This section identifies a crystal among 12 crystals of four elements whose minimum direct gap equals 4.294 eV within 0.200 eV. Each candidate is calculated in turn with PBE0 in VASP. Before computing these values, we optimize the structures with r2SCAN. For every candidate, the mean atomic mass is already known and appears in the table below.

| candidate | structure | mean atomic mass (u) |
|---|---|---|
| ZrHfSi2O8 | P2 | 38 |
| Al2In3As3P2 | R3m | 69 |
| LuScC3N6 | Cm | 31 |
| HfSi2SnO8 | P2 | 40 |
| AlIn5SbAs5 | Pm | 91 |
| AlGaSbAs | Cm | 73 |
| Sr3HfTiO7 | I4mm | 50 |
| Sc4AlIn3N8 | Pm | 41 |
| ZnCd3SeS3 | Pm | 72 |
| Sr2SnPbO6 | Fm-3m | 60 |
| Pb4Te2SeS | P3m1 | 149 |
| Cs2SrV4O12 | P4/mmm | 39 |

The choice of candidates follows a trend seen in earlier results for crystals of four elements. In these, a higher mean atomic mass usually comes with a smaller minimum direct gap. Our first calculation, for Sc4AlIn3N8, gives 3.124 eV. Since the result is too low, the next candidate has a lower mean atomic mass. LuScC3N6 (31 u) gives 4.235 eV. With this result inside the tolerance, the search identifies this crystal and concludes after two runs.